Using HSE06@PBE in GPAW, we look for the shear strain between [1-100] and [11-20] at which SiO2 (P6_3/mmc) has a minimum direct gap of 7.123 eV, give or take 0.004 eV. The geometries come from an earlier relaxation with PBEsol. Calculations are only available at the following settings: 0, +1.5, +3 and +4.5 %.

We start at 0 %, which gives 7.170 eV.

A first run at the outermost setting gave a value that was too high. The only way to go from there is toward the other end, so we tried +3 % next and got 7.125 eV. That is inside the tolerance for a target of 7.123 eV, so we stop after two runs.